Calculations with LDA+SOC in GPAW are used to find out at which number of layers the band gap of WS2 (R3m) equals 1.6 eV, to within 0.1 eV. The crystal structures used here were relaxed beforehand with PBE+D3(BJ). Runs are available only at the following settings: 1, 2, 3 and 4 layers.

At 3 layers, the first calculation gives 0.9 eV. The result lies below the target. With only one run, the direction is not yet known, so the next run is placed at 1 layer. It gives 1.6 eV. The search is complete after two runs, because this value is within the tolerance.